This search uses TPSS in VASP 6.6.1 to calculate the shear modulus of 8 crystals that contain oxygen, one at a time, until one comes to 151.7 GPa within 3.0 GPa.

Each candidate's volume per atom is available from earlier work, summarised here:

```
candidate,structure,volume per atom (Å³)
MgO,rock salt,9.458
PbTiO3,cubic perovskite,12.231
SiGeO4,Cmmm,8.800
WO3,ReO3 type,14.052
MgO,P6_3/mmc,11.208
SnPbO3,cubic perovskite,13.642
HfPbO3,cubic perovskite,14.059
PbZrO3,cubic perovskite,14.431
```

The choice is guided by a trend seen earlier for crystals that contain oxygen: those with a larger volume per atom tend to have a lower shear modulus. We start with MgO (P6_3/mmc). Its shear modulus comes out at 61.4 GPa. Too low, so the next pick has a smaller volume per atom. That is SiGeO4, at 8.800 Å³, and it comes out at 166.2 GPa. The last two results, taken on a straight line, suggest a volume per atom of roughly 9.133 Å³. Nearest to that among the rest is MgO (rock salt) (9.458 Å³), giving 125.8 GPa. The results so far, together with the search rule, narrow the wanted volume per atom to between 8.800 Å³ and 9.458 Å³. Unfortunately, no candidate left to try falls there, so the search ends here. The closest value we saw was 166.2 GPa, for SiGeO4.